**Selection of a crystal with a chosen change in volume per atom from point defects in crystals that contain sulfur**

The goal is a crystal with a change in volume per atom of -3.595 %, within 0.400 %, from among 14 point defects in crystals that contain sulfur. Each candidate is computed separately using r2SCAN+D3(BJ) in VASP. The distance to the site's neighbours of each candidate is known from earlier calculations and is listed below.

```
candidate,crystal structure,defect,mean distance to neighbours (Å)
TaWS4,P-6m2,25% Sb,2.89
TiS3,P2_1/m,25% Sc,2.63
ZrVSe2S2,P-3m1,"N-doped, cell of 24 atoms",2.06
HfSnSe3S,P3m1,"Te-doped, cell of 24 atoms",2.87
Hf2SnS6,P-3m1,"Cl-doped, cell of 36 atoms",2.65
Mo4TeSe4S3,Pm,"As-doped, cell of 24 atoms",2.52
ZrHfSe2S2,P-3m1,"V-doped, cell of 24 atoms",2.46
HfNbS4,P-3m1,"Ta-doped, cell of 24 atoms",2.46
NbSnS4,P-3m1,"Ga-doped, cell of 24 atoms",2.45
Mo4Te3S5,Cm,12.5% Sc,2.62
TiTaMo2S8,Pmm2,"As-doped, cell of 48 atoms",2.67
TiMoTe2S2,P3m1,"P-doped, cell of 24 atoms",2.42
MoSeS,P-6m2,"Bi-doped, cell of 24 atoms",2.64
Sn2SeS3,P3m1,16.7% P,2.61
```

Previous results for point defects in crystals that contain sulfur relate the two properties. Those with a larger distance to the site's neighbours mostly have a larger change in volume per atom, and this directs the choice.

The calculation for As-doped Mo4TeSe4S3, the first candidate, yields -0.981 %.

To bring the value down, a candidate with a smaller distance to the site's neighbours is taken: P-doped TiMoTe2S2, at 2.42 Å. The result is -0.243 %.

The value for P-doped TiMoTe2S2 went against the rule of thumb, away from the target. This shows that the distance to the site's neighbours does not account for everything. The search carries on. A value above the target calls for a smaller distance to the site's neighbours. The choice is N-doped ZrVSe2S2, whose distance to the site's neighbours is 2.06 Å, and its result is -3.810 %.

This is the crystal sought. The search ends after three runs.